Target: an ionisation energy of 6.48 eV, within 0.20 eV, among 12 films that contain sodium. Method: r2SCAN in the unnamed code, one candidate per run.

The band gap of each candidate is known from earlier calculations and is listed in the table below.

<table>
<tr><th>candidate</th><th>crystal structure</th><th>film</th><th>band gap (eV)</th></tr>
<tr><td>NaCrSe2(11-20)</td><td>R-3m</td><td>7.4 Å</td><td>0.416</td></tr>
<tr><td>NaAlO2(11-20)</td><td>R-3m</td><td>8.6 Å</td><td>3.767</td></tr>
<tr><td>KNa2SbS4(001)</td><td>I-42m</td><td>11.7 Å</td><td>2.737</td></tr>
<tr><td>Na2HfZnO4(010)</td><td>C2/m</td><td>4.7 Å</td><td>1.612</td></tr>
<tr><td>NaLiCl2(11-20)</td><td>R-3m</td><td>5.6 Å</td><td>5.129</td></tr>
<tr><td>NaIO4(001)</td><td>I4_1/a</td><td>5.7 Å</td><td>3.138</td></tr>
<tr><td>NaSnP(11-20)</td><td>P6_3mc</td><td>9.8 Å</td><td>0.343</td></tr>
<tr><td>ThNa2F6(10-10)</td><td>P-62m</td><td>20.7 Å</td><td>7.213</td></tr>
<tr><td>Na5LiC6(010)</td><td>Imm2</td><td>12.1 Å</td><td>3.752</td></tr>
<tr><td>Na2LiRh3O6(010)</td><td>C2/m</td><td>9.4 Å</td><td>0.182</td></tr>
<tr><td>Na2Be2O3(001)</td><td>P2_1/c</td><td>4.9 Å</td><td>3.575</td></tr>
<tr><td>Na3Ag2Cl5(010)</td><td>Immm</td><td>5.5 Å</td><td>2.951</td></tr>
</table>

The choice of candidates is guided by a trend seen in earlier results for films that contain sodium: where the band gap is larger, the ionisation energy is mostly higher as well.

We start with Na3Ag2Cl5(010). Its ionisation energy comes out as 5.68 eV.

The value is too low, so the search turns to a larger band gap: NaAlO2(11-20), at 3.767 eV, gives 5.22 eV.

With NaAlO2(11-20) the value moved away from the target, contrary to the rule of thumb. The band gap evidently does not decide everything, and the search goes on. Because the last result falls short of the target, NaLiCl2(11-20) is taken next for its larger band gap of 5.129 eV. Its result is 6.49 eV.

The result matches the target of 6.48 eV within the tolerance, and this crystal is the one sought. The search ends after three runs.